**Locating the biaxial strain in the (100) plane at which Si3Ge4Sn3C2 (Pmm2) reached the desired strain normal to the plane**

For Si3Ge4Sn3C2 (Pmm2), the aim was to find the biaxial strain in the (100) plane at which the strain normal to the plane came to -0.71 %, to within 0.20 %. This was done by calculations with r2SCAN, using VASP 6.6.1. Only the settings -2, -1, +1 and +2 % were open to calculation.

Starting at +2 %, the calculation gave -1.43 %.

The value obtained so far was too low. Since a crystal that is stretched in a plane usually gets thinner across it, the next run used -1 %, which gave 0.80 %.

A linear estimate from the last two runs placed the target near +1.0 %. The run was made at the nearest available setting, +1 %, and gave -0.71 %.

Since the value was within the tolerance, the search concluded, having required three runs in all.